Strain along [001] under uniaxial stress required for a target volume per atom in Ba2ZrTiO6 (P4/mmm)

Task: find the strain along [001] under uniaxial stress at which the volume per atom of Ba2ZrTiO6 (P4/mmm) reaches 13.719 Å³, within 0.010 Å³. Calculations with PBEsol in VASP 6.6.1 answer this. The available settings are limited to -2, -1, 0, +1 and +2 %. No other values can be run.

The search begins at −2 %, with a result of 13.415 Å³. Stretching a crystal usually gives it more volume. As the value is too low, 0 % is the next setting to try. It gives 13.561 Å³. A straight line through the last two runs reaches the target near +2.2 %. The nearest available setting, +2 %, gives 13.713 Å³. The result lies within the tolerance, and no further runs are needed.

All runs are collected in the following table in the order of execution.

```
strain (%),volume per atom (Å³)
-2,13.415
0,13.561
2,13.713
```